# A worked example: biaxial strain in the (0001) plane and the volume per atom of Sr3Co2O6 (R-3c)

Here we search for one setting. What biaxial strain in the (0001) plane brings the volume per atom of Sr3Co2O6 (R-3c) to 12.11 Å³? We accept any result within 0.01 Å³. The runs use VASP with PBEsol. The available settings are -1.5, -1, -0.5 and 0 %. No values in between can be computed here.

First try: 0 %. This gives 12.39 Å³.

We are too high at the moment. Recall that stretching a crystal usually gives it more volume. This points us to -1 %, which gives 12.21 Å³.

A linear estimate gives about -1.56 %. We pick -1.5 %, the closest available setting. The run gives 12.12 Å³.

That is within the tolerance, so the search ends.